## Screening crystals with the wurtzite structure for a target maximum zone-centre phonon frequency without LO shift

The search covers 12 crystals with the wurtzite structure and looks for a maximum zone-centre phonon frequency without LO shift of 540.01 cm⁻¹, allowing 20.00 cm⁻¹. Candidates are calculated singly with r2SCAN+D3(BJ)-ATM, using the unnamed plane-wave code.

The table below lists the volume per atom of each candidate, as known from earlier calculations.

```
candidate  volume per atom (Å³)
InAs                       28.2
AlN                        10.3
GaN                        11.3
BN                          5.9
GaAs                       22.5
CdS                        25.1
MgTe                       33.3
MgS                        22.4
ZnO                        11.7
AlAs                       22.6
GaP                        20.0
AlP                        20.4
```

Earlier results for crystals with the wurtzite structure indicate that a larger volume per atom mostly goes with a lower maximum zone-centre phonon frequency without LO shift, and the workflow uses this to choose among the candidates.

Starting the search, GaP is calculated first and gives 380.14 cm⁻¹. This is too low, so the next candidate should have a smaller volume per atom. The choice is ZnO, whose volume per atom is 11.7 Å³, and it gives 550.41 cm⁻¹. ZnO meets the target of 540.01 cm⁻¹ with 550.41 cm⁻¹, after two runs.